Among 13 crystals that contain gallium, the task is to find one with a minimum direct gap of 1.7 eV, within 0.1 eV. The minimum direct gap is calculated with r2SCAN in VASP, one candidate at a time. The structures used here come from an earlier relaxation with PBEsol. Each candidate's mean atomic mass is already available and is shown in the table below.

| candidate | mean atomic mass (u) |
|---|---|
| Ga3B3AsN5 (Cm) | 32.21 |
| GaAlN2 (R3m) | 31.18 |
| ScGa2InO6 (P3m1) | 39.52 |
| ScAlGa2N4 (P-42m) | 33.43 |
| Sc2GaN3 (Immm) | 33.61 |
| GaIn2AsP2 (I-4m2) | 72.71 |
| Sc2GaBN4 (Pm) | 28.31 |
| ScGaCu2O4 (C2/m) | 38.22 |
| LuGaN2 (R-3m) | 68.18 |
| Ga5AsP4 (R3m) | 54.74 |
| MgScGaO4 (R3m) | 29.00 |
| GaCuTe2 (I-42d) | 97.12 |
| AlGaIn2N4 (R3m) | 47.80 |

For crystals that contain gallium, earlier results indicate that the minimum direct gap is mostly smaller where the mean atomic mass is higher. The choice of candidates follows this trend.

Starting with Sc2GaN3, the calculated minimum direct gap is 2.1 eV. The result is above the target. We therefore move to a crystal with a higher mean atomic mass, namely ScGa2InO6 (39.52 u), which gives 2.6 eV. Contrary to the rule of thumb, ScGa2InO6 moved the result further from the target. This shows that the mean atomic mass is not all that matters. We continue. Since the value is too high, the next choice is Ga5AsP4, with a higher mean atomic mass of 54.74 u. The result is 1.7 eV. This crystal meets the requirement, and the search ends here.